For WMoN2 (Imm2), we look for the strain along [010] under uniaxial stress at which the transverse strain equals 0.251 % to within 0.020 %. Each run uses MACE-MPA-0 in MACE. Only the settings -1, -0.5, +0.5 and +1 % can be computed, and the search is restricted to them.

Starting from -0.5 %, the calculation returns 0.120 %.

So far the result is too low. It is known that a crystal that is stretched in one direction usually shrinks across it. This points to -1 % as the next setting, which yields 0.249 %. This is within the tolerance, so the search stops here.